Setting the isotropic strain to reach a target energy above the undeformed crystal in Al (fcc)

This section finds the isotropic strain that gives Al (fcc) an energy above the undeformed crystal of 23 meV/atom, within 2 meV/atom. All runs used r2SCAN as implemented in the unnamed code. Only +0.5, +1, +1.5, +2, +2.5 and +3 % are available as settings for the runs.

A first calculation at +1 % yields 4 meV/atom. It is known that the energy rises as the crystal is deformed further. The result so far was too low, so the next setting was +1.5 %. This gave 9 meV/atom. We went further in the same direction, to +2 %. This gives 15 meV/atom. The target was not yet reached, so we went on to +2.5 %. It gives 24 meV/atom. This lies within the tolerance, which ends the search after four runs.